Selecting among crystals of space group P3m1 that contain oxygen by band gap

The question to be answered is which of 11 crystals of space group P3m1 that contain oxygen has a band gap of 4.2 eV, within 0.2 eV. The band gap is calculated for one candidate at a time with WC in Quantum ESPRESSO. The crystal structures had been relaxed with PBE before these calculations were made.

The mean atomic mass of each candidate is already known and is listed below.

| candidate | mean atomic mass (u) |
|---|---|
| LaLu2ScO6 | 63 |
| La2YScO6 | 51 |
| MgMnO2 | 28 |
| NaLiNbO2 | 31 |
| Rb2Al2BiSbO7 | 51 |
| Ba2Ti3PbO9 | 51 |
| MgHgO2 | 64 |
| La2LuYO6 | 64 |
| LaYO3 | 55 |
| LaLuO3 | 72 |
| LaY2TiO6 | 46 |

For crystals of space group P3m1 that contain oxygen, earlier results indicate that the band gap is mostly larger where the mean atomic mass is higher. This trend is used in choosing the next candidate.

NaLiNbO2 is calculated first. The result is 0.0 eV. This is too low, so a crystal with a higher mean atomic mass is taken next: LaLu2ScO6, whose mean atomic mass is 63 u. It gives 3.6 eV. Since the result falls short of the target, the next candidate should have a higher mean atomic mass. MgHgO2 is chosen (64 u), and 0.0 eV is obtained. The rule of thumb is not followed by MgHgO2, whose result lies further from the target. Factors other than the mean atomic mass must therefore play a part, and the search is continued. Since the result falls short of the target, the next candidate should have a higher mean atomic mass. LaLuO3 is chosen (72 u), and 4.1 eV is obtained. Since the target of 4.2 eV is met within the tolerance, this crystal is taken as the answer.